Search among crystals that contain lanthanum for a target density

To identify which of 13 crystals that contain lanthanum had a density of 6.416 g/cm³ within 0.200 g/cm³, the candidates were calculated individually with MACE-MPA-0 in MACE.

For all candidates, the mean atomic mass was available beforehand. The values are listed below.

```
candidate,structure,mean atomic mass (u)
LaYBr3Cl3,P-6,72
LaYAl2O6,R3,38
La2ScAlO6,P2_1/c,45
NaSrLaTi4PbO12,P-42m,42
LaY2ScO6,R3,46
La2TiFeO6,Fm-3m,48
CaLaMg4,F-43m,46
Sr3LaTaAl3O12,Amm2,43
LaInO3,R-3c,60
LaRhGe3,I4mm,92
LaY5Ta2O14,C2/m,53
LaPd5,P6/mmm,112
LaRhSb,P-62m,121
```

The choice of candidates was guided by earlier results for crystals that contain lanthanum, in which the density was mostly higher where the mean atomic mass was higher. The first candidate was LaPd5, whose density came out as 9.700 g/cm³. Being too high, the result led to the choice of LaInO3, a crystal with a lower mean atomic mass of 60 u, which yielded 6.954 g/cm³. By a linear estimate from the two latest results, the target corresponds to a mean atomic mass of about 50 u. The closest remaining candidate, La2TiFeO6 at 48 u, yielded 6.329 g/cm³. The value agreed with the target of 6.416 g/cm³, so this crystal was taken as the one sought.